Among 14 crystals that contain beryllium, one with a band gap of 5.94 eV to within 0.20 eV was sought. Candidates were calculated one at a time with PBE+D3(BJ) in Quantum ESPRESSO 7.5.

Listed below is the mean nearest-neighbour distance for each candidate, as known from earlier calculations.

| candidate | structure | mean nearest-neighbour distance (Å) |
|---|---|---|
| BeBr2 | Ibam | 2.1891 |
| BeIBr | Ima2 | 2.2639 |
| K2Be2SbAs | P-6m2 | 2.6946 |
| BeCl2 | CdI2 type | 2.2481 |
| Be4I5Br3 | P1 | 2.2839 |
| BeGeS3 | R3m | 2.2414 |
| CaBe2As2 | P-3m1 | 2.4222 |
| Na2Be2SbAs | P-6m2 | 2.5685 |
| BeCl2 | Ibam | 2.0270 |
| Be2PI | R3m | 2.1735 |
| BeCl2 | fluorite | 2.5672 |
| BeSO4 | I-4 | 1.5106 |
| BeBrCl | Ima2 | 2.0797 |
| Li2Be2SbAs | P-6m2 | 2.4572 |

Earlier results for crystals that contain beryllium show that those with a larger mean nearest-neighbour distance mostly have a smaller band gap. This trend guided the choice of candidates.

For BeCl2 (fluorite), the first candidate, the result is 2.01 eV. Since the value falls short, a candidate with a smaller mean nearest-neighbour distance comes next. That is BeBrCl (2.0797 Å), which gives 5.78 eV. Hence this crystal is the one being looked for, and no further candidates need to be examined.